# Which of the crystals that contain potassium has the wanted volume per atom

I looked for a crystal among 9 crystals that contain potassium with a volume per atom of 11.30 Å³ within 0.70 Å³, calculating one candidate at a time with r2SCAN in VASP 6.6.1. Each candidate's mean atomic mass is known beforehand and listed here.

| candidate | mean atomic mass (u) |
|---|---|
| K3NaCrCl6 (R-3m) | 36.82 |
| KBiS2 (R-3m) | 78.05 |
| KBe2BO3F2 (R32) | 17.10 |
| K2PbBr6 (P4/mnc) | 84.98 |
| KYNb2O6 (I-42m) | 40.98 |
| KWN2F (P4/mmm) | 53.99 |
| KIO4 (I4_1/a) | 38.33 |
| CsK3P2O6F2 (Pmn2_1) | 31.87 |
| KLi3Br4 (Pm-3m) | 47.44 |

Earlier results for crystals that contain potassium point to a rule that holds for most of them: a higher mean atomic mass goes with a larger volume per atom. The candidates were picked on that basis.

For KWN2F, the first candidate, the result is 13.19 Å³. The value is too high, so a lower mean atomic mass is needed. KLi3Br4, at 47.44 u, gives 25.67 Å³. Contrary to expectation from mean atomic mass, the result for KLi3Br4 lies further from the target. The search continues with another candidate. Since the value is too high, the next choice is KBe2BO3F2, whose mean atomic mass is lower at 17.10 u. The result is 11.60 Å³. That meets the target of 11.30 Å³, and the search stops after three runs.